Control of bulk modulus in NaBr (rock salt) by pressure

We determine the pressure at which the bulk modulus of NaBr (rock salt) reaches 29.9 GPa to within 1.0 GPa, using PBEsol calculations in Quantum ESPRESSO. The settings considered here are limited to 0, 2, 4 and 6 GPa.

At 0 GPa, the first run returns 21.5 GPa. With the extreme setting yielding an insufficient value in the first run, the remaining candidates all lie on a single side. The subsequent calculation at 2 GPa returns 30.6 GPa.

This value meets the target within the tolerance, and no further calculations are required. Interpolation indicates that exactly 29.9 GPa corresponds to roughly 1.85 GPa.